**Searching crystals that contain gallium for a target band gap**

Here there are 8 crystals that contain gallium, and the goal is the one whose band gap comes to 0.30 eV, within 0.03 eV. Each candidate is calculated separately with HSEsol, using the unnamed plane-wave code. The crystal structures were relaxed beforehand with rVV10, and these calculations start from those structures. We already know the mean atomic mass of all the candidates:

```
candidate   structure  mean atomic mass (u)
Ga2IN            P3m1                    70
GaGe2SbTe5       P3m1                   108
GaB3As2N2        Pmm2                    35
Ga2Ge2Te5       P-3m1                   103
GaB3P2N2         Pmm2                    24
GaB3Sb2N2        Pmm2                    47
GaGe2SbSe5       P3m1                    81
Ga2BrN           P3m1                    58
```

We lean on earlier results for crystals that contain gallium here, which show that those with a higher mean atomic mass mostly have a smaller band gap.

1. First up is GaB3As2N2, which gives 0.72 eV.
2. The result is too high, so a crystal with a higher mean atomic mass comes next: Ga2BrN, with a mean atomic mass of 58 u. It gives 0.31 eV.

So the search stops here, since this crystal is the one we were after, found after two runs.